The task is to find, among 10 crystals that contain niobium, one with a formation energy of -0.38 eV/atom ± 0.04 eV/atom. Candidates are calculated one after another with PET-OMAD-S in UPET 0.3.1.

The table below summarises the mean nearest-neighbour distance for each candidate, taken from earlier calculations.

```
candidate   structure  mean nearest-neighbour distance (Å)
Nb6AlBi          Pm-3                                2.636
Nb4Se3S         P-6m2                                2.545
TaNbAl6          Cmmm                                2.702
Nb3Si           Pm-3n                                2.606
TaNb2P3            Cc                                2.514
Nb3Pt           Pm-3n                                2.642
Nb4V2C3          C2/m                                2.102
NbP            I4_1md                                2.519
ZrNb3Mo2N6       P3m1                                2.196
Zr2TiNb3        P-6m2                                2.741
```

Among crystals that contain niobium, a larger mean nearest-neighbour distance has mostly gone together with a higher formation energy in earlier results. The search uses this as a guide.

1. The first candidate is Zr2TiNb3, with a formation energy of 0.17 eV/atom.
2. The value is too high. We move to a smaller mean nearest-neighbour distance and take TaNb2P3 (2.514 Å), which gives -1.08 eV/atom.
3. From the last two points, a straight line suggests a mean nearest-neighbour distance of about 2.641 Å. Among those left, Nb3Pt is closest at 2.642 Å. Its result is -0.43 eV/atom.
4. Because the last result falls short of the target, TaNbAl6 is taken next for its larger mean nearest-neighbour distance of 2.702 Å. Its result is -0.37 eV/atom.

This value satisfies the tolerance, and the search among the crystals stops with this one.